# Searching crystals that contain iridium for a target net spin moment per atom

We search 10 crystals that contain iridium for one with a net spin moment per atom of 0.96 μB, within 0.04 μB, and calculate each candidate in turn with PBE in SIESTA 5.4.2. We relax the crystal structures with PBEsol before these calculations.

For each candidate, we already know the density of states near the Fermi level from previous calculations. The table collects these values.

```
candidate	DOS within 0.2 eV of the Fermi level (states/eV per atom)
ZrVIrSi2 (I-4m2)	0.6
Co3IrRu (I4mm)	1.2
AlCo2Ir (Immm)	1.0
Ti4FeNiIr2 (R-3m)	0.8
Fe2CoIr (Cmmm)	0.8
Co3NiIr2 (C2/m)	1.3
Co4Ir (I4/mmm)	1.3
Fe2CoPt2Ir3 (Pmm2)	1.0
Ba2SrIrO6 (Fm-3m)	0.4
MnAl2Pt4Ir (R-3m)	0.6
```

We choose candidates using a trend from earlier results for crystals that contain iridium: where the density of states near the Fermi level is higher, the net spin moment per atom is mostly larger.

First comes Ti4FeNiIr2, with a result of 0.07 μB. The result is too low. Next comes Co3NiIr2, whose density of states near the Fermi level is higher at 1.3 states/eV per atom, and it yields 0.96 μB. So this crystal is the one we look for, found after two runs.